The task is to find one of 10 crystals that contain germanium whose minimum direct gap is 0.6 eV, within 0.1 eV. The minimum direct gap is obtained from calculations with LDA in CP2K, made for a single candidate at a time. It should be said that the structures were not relaxed in these calculations but had been relaxed beforehand with r2SCAN+D3(BJ).

The mean atomic mass is already known for every candidate and is listed in the table below.

```
candidate  structure  mean atomic mass (u)
MgGeO3          Pnma                    29
Ga2Ge4O11        P-1                    36
GeBiTe3        P-31m                   133
Ge2H2O3          R-3                    28
In2Ge4O11        P-1                    41
MgGeO3           R-3                    29
MgGeO3          P4mm                    29
ZnGe2H6       P2_1/c                    24
Al2Ge4O11        P-1                    31
GeP             C2/m                    52
```

Earlier results for crystals that contain germanium show that those with a higher mean atomic mass mostly have a smaller minimum direct gap. This guides the choice among the candidates. A first calculation, for MgGeO3 (P4mm), gives 2.5 eV. Being too high, this points towards a higher mean atomic mass. The candidate GeP, with a mean atomic mass of 52 u, gives 0.6 eV. This is the crystal that was sought, and the search ends here.